We determine, with r2SCAN in VASP, the biaxial strain in the (100) plane at which Ga2InSb3 (I-4m2) attains a maximum zone-centre phonon frequency without LO shift of 221.50 cm⁻¹ to within 0.70 cm⁻¹. Calculations are available only at -1.2, 0, +1.2 and +2.4 %.

We begin at 0 % and obtain 214.74 cm⁻¹. Since the result is too low and a single run fixes no direction, +1.2 % is tried next and gives 210.49 cm⁻¹. From a straight line through the last two points, the target lies near -1.9 %. The run at -1.2 %, closest to it, yields 221.13 cm⁻¹. With this result within tolerance, the search for 221.50 cm⁻¹ ends.